Which strain along [11-20] under uniaxial stress gives HfTeSe (P3m1) a density of 8.029 g/cm³, to within 0.007 g/cm³? We find out by calculating with PBE+D3(BJ) in VASP. The runs are limited to 0, +1, +2 and +3 %, and nothing in between.

Our first try is at 0 %, and it comes out at 8.084 g/cm³.

Right now we are too high. Here the physics helps: stretching a crystal usually lowers its density. That points us to +2 %, which gives 7.982 g/cm³.

We take a linear estimate through the last two runs: about +1.1 %. The nearest available setting, +1 %, gives 8.032 g/cm³.

That is within the tolerance, so we stop here after three runs.